## Finding the right pressure for a chosen minimum direct gap in BN (wurtzite)

The aim is to find the pressure that gives BN (wurtzite) a minimum direct gap of 9.159 eV, within 0.005 eV. This is worked out with a series of calculations using MS2 in GPAW. Results can be obtained for 0, 2, 4 and 8 GPa and nothing in between.

The first run, at 4 GPa, gives 9.111 eV. Since the result falls short and one run says nothing about the direction, we try 8 GPa, which gives 9.161 eV. This is close enough to the target of 9.159 eV, and the search stops.